### Finding a target band gap among crystals that contain lutetium

Among 14 crystals that contain lutetium, one with a band gap of 1.88 eV, within 0.20 eV, is sought. Calculations use HSE06@PBE in GPAW, for one candidate at a time. The geometries come from an earlier relaxation with r2SCAN. The known mean atomic mass of the candidates is as follows.

| candidate | structure | mean atomic mass (u) |
|---|---|---|
| LuYAl2O6 | R32 | 41.4 |
| La2LuY3O9 | P3m1 | 57.6 |
| Lu2S3 | R-3c | 89.2 |
| Lu2Se3 | R-3c | 117.4 |
| CsLuCdTe3 | Cmcm | 133.8 |
| LuYAl2O6 | P2_1/c | 41.4 |
| Lu2O3 | R-3c | 79.6 |
| Cs2LiLuCl6 | Fm-3m | 66.0 |
| LaLu2AlO6 | R3 | 61.2 |
| Lu2Te3 | R-3c | 146.5 |
| LuYSi2O7 | C2/m | 39.3 |
| LuYSiGeO7 | P1 | 43.3 |
| LuGaO3 | P6_3/mmc | 58.5 |
| Lu2SO2 | Ima2 | 82.8 |

Among crystals that contain lutetium, earlier results link a higher mean atomic mass to a smaller band gap in most cases. This guides the search. For CsLuCdTe3, the first candidate, the band gap is 2.26 eV. The value exceeds the target. A higher mean atomic mass is called for. Lu2Te3 has 146.5 u and gives 1.78 eV. This crystal meets the target of 1.88 eV. No more candidates need testing.